# Searching crystals that contain niobium for a wanted value of density of states near the Fermi level

The exercise asked which of 10 crystals that contain niobium had a density of states near the Fermi level of 0.54 states/eV per atom, within 0.02 states/eV per atom. The density of states near the Fermi level was calculated with PBEsol in VASP, one candidate at a time. Before the search, we gathered the mean nearest-neighbour distance of each candidate from earlier calculations:

| candidate | mean nearest-neighbour distance (Å) |
|---|---|
| NbAl2 (I4/mmm) | 2.7340 |
| Nb2CoCuSn2 (P3m1) | 2.6095 |
| ZrTaNb2N4 (Pmm2) | 2.1956 |
| BaSrZrNbO6 (Pmmm) | 2.1978 |
| NbAsF (Cmmm) | 2.3033 |
| NbW (P4/mmm) | 2.6681 |
| NbAg (Pmma) | 2.7352 |
| LiScNbS4 (P2/m) | 2.4833 |
| HfNbSi (P3m1) | 2.5572 |
| Nb5Se2S2 (C2/m) | 2.5264 |

Earlier data on crystals that contain niobium showed a larger mean nearest-neighbour distance mostly paired with a higher density of states near the Fermi level. The next candidate was chosen with this in mind.

1. For the first candidate, LiScNbS4, the calculation gave 0.31 states/eV per atom.
2. The last value fell short of the target, so NbAg, with its larger mean nearest-neighbour distance of 2.7352 Å, was calculated next, giving 0.61 states/eV per atom.
3. According to a straight line through the two latest points, the target corresponded to a mean nearest-neighbour distance near 2.6764 Å. We chose NbW, whose mean nearest-neighbour distance of 2.6681 Å came closest, and obtained 0.64 states/eV per atom.
4. Against expectation, NbW took the result further from the target. This showed that more than mean nearest-neighbour distance was involved, and the search continued. Since the last result was too high, a candidate with a smaller mean nearest-neighbour distance was taken. For Nb5Se2S2 (2.5264 Å), 0.53 states/eV per atom was obtained.

This crystal met the target within the tolerance, and the search ended after four runs.